### Looking for the right elastic constant C11 among crystals of four elements

Here we search for an elastic constant C11 of 166.16 GPa, within 10.00 GPa, among 11 crystals of four elements. Candidates are calculated one at a time with PBE in VASP 6.6.1. The table below lists the formation energy for each candidate, taken from earlier calculations.

```
candidate,formation energy (eV/atom)
MgPb2Se2S (P-3m1),-0.756
AlGa5As5P (P3m1),-0.364
Zr2TiSiO8 (I-4m2),-3.160
Ba2TiTaO6 (P4/mmm),-3.013
Sr3CaPtO6 (R-3c),-2.334
MgCdSeS (P3m1),-0.979
Mg2ZnHgTe4 (R3m),-0.577
Sr2TiSnO6 (P4/mmm),-2.664
Li2TaPO6 (P4/m),-2.165
K2Ca2AsP (P4mm),-0.828
Zr4Co4Sb3P (P-43m),-0.772
```

We pick candidates with one trend in mind. In earlier results for crystals of four elements, a higher formation energy mostly came with a lower elastic constant C11.

For MgCdSeS, our first candidate, the calculation gives 72.83 GPa. Since we are below the target, we move to a lower formation energy and try Sr3CaPtO6, with a formation energy of -2.334 eV/atom. This gives 161.50 GPa. That is close enough: Sr3CaPtO6 gives 161.50 GPa. The search is finished after two runs.